**Finding a crystal with a given elastic constant C11 among crystals that contain copper**

We seek, among 8 crystals that contain copper, a crystal with an elastic constant C11 of 55.80 GPa. A deviation of 6.00 GPa is accepted. Each candidate is calculated separately with PET-OMat-S, using UPET. Earlier calculations give the volume per atom for every candidate. The following table lists them.

```
candidate,structure,volume per atom (Å³)
Cu2PdSn,F-43m,15.256
Ni2Cu5,R-3m,11.419
Li2CuPb,F-43m,16.795
TiCdCu2Te4,I-42m,29.546
CuAuPd2,P3m1,15.231
InCu2Ag,P-3m1,16.584
In2Ni3Cu3,R-3m,13.590
Ni4CuAgSn2,P4/mmm,14.016
```

For crystals that contain copper, earlier results indicate that the volume per atom and the elastic constant C11 tend to move in opposite directions. This informs which candidate to try.

The starting candidate is Ni4CuAgSn2. The value obtained is 217.05 GPa. The result lies above the target. We therefore turn to a crystal with a larger volume per atom: TiCdCu2Te4, at 29.546 Å³. Its value is 56.85 GPa. The result matches the target of 55.80 GPa. This crystal is the one sought.